The aim is to find the biaxial strain in the (0001) plane at which the minimum direct gap of ZnCdSeS (P3m1) equals 0.61 eV, within a tolerance of 0.01 eV. The calculations use PBE in VASP 6.6.1. The set of settings at which calculations were possible is limited to -1, 0, +1 and +2 %.

At 0 %, the initial run yields 0.58 eV. Being too low, the first value calls for a second run, since the appropriate direction cannot be inferred from one result. At +2 %, the value is 0.63 eV. The last two results, joined by a straight line, indicate a setting of about +1.2 %. The next run uses the closest available value, +1 %, and gives 0.61 eV. With this result inside the tolerance, the search is complete after three runs.

The runs described above are collected in the following table, in the order in which they were carried out.

```
strain (%)	minimum direct gap (eV)
0	0.58
2	0.63
1	0.61
```